**The mean nearest-neighbour distance of crystals that contain lead and selection of a candidate with the target value**

The aim was to find which of 14 crystals that contain lead has a mean nearest-neighbour distance of 1.752 Å to within 0.040 Å. Candidates were calculated one after another with the unnamed code at the r2SCAN level.

The following table gives the known mean atomic mass for each candidate.

```
candidate     structure  mean atomic mass (u)
Cs2Pb2I5Br       I4/mmm                139.46
CdPbO3              R-3                 73.52
NbPb2BiO6        P4/mmm                 81.23
CdPbAsP              Cc                106.38
ZrNbPb2O6         Fm-3m                 69.45
ScPb2BiO6         Fm-3m                 76.43
Cu2HgPbTe4        I-42m                130.66
CuPb2O3            Immm                 87.66
PbSO3            P2_1/m                 57.45
CdPbS2           I4/mcm                 95.93
CuPbTe2          P4/nmm                131.49
Si2SnPbAs2P2         Cm                 74.23
Ti2SiPbO8          P3m1                 38.25
ZnPbS2           I4/mcm                 84.17
```

Among crystals that contain lead, a higher mean atomic mass has been found in earlier results to go mostly with a larger mean nearest-neighbour distance, and the selection was guided accordingly. The first candidate was CdPbO3, for which a mean nearest-neighbour distance of 2.167 Å was obtained. As the value was too high, Ti2SiPbO8 was taken next because of its lower mean atomic mass of 38.25 u. A value of 1.739 Å was obtained. This crystal is therefore the one that was sought, and the search was ended.